### The pressure that gives AlGa3In2P6 (Cm) a chosen lattice parameter b

The target is a lattice parameter b of 3.515 Å for AlGa3In2P6 (Cm), within 0.006 Å. The setting to vary is pressure. Each run uses PBEsol in VASP. The settings at which a calculation may be performed are restricted to 0, 3, 6 and 9 GPa.

The first result is 3.600 Å. It comes from the run at 0 GPa.

So far the result was too high. It is known that pressure usually shortens the lattice parameters. That pointed to 3 GPa as the next setting. The run gave 3.554 Å.

The last two runs give a straight line. That line hits the target at roughly 5.5 GPa. So the next run is at 6 GPa. It yields 3.516 Å.

The search ends at 6 GPa. The value there is 3.516 Å, which meets the target.